Finding the biaxial strain in the (0001) plane at which AlPO4 (P6_422) reaches a target strain normal to the plane

I search for the biaxial strain in the (0001) plane that brings the strain normal to the plane of AlPO4 (P6_422) to -2.461 % ± 0.300 %, calculating with r2SCAN in VASP. Runs are available at -2, -1, +1 and +2 % and at no other settings.

Starting at +1 %, I get -1.277 %. So far the result is too high. Because a crystal that is stretched in a plane usually gets thinner across it, the next run used +2 %. It gives -2.585 %. The value is close enough to -2.461 %, so I end the search after two runs. Between the runs, an interpolation puts the exact value of -2.461 % at about +1.91 %.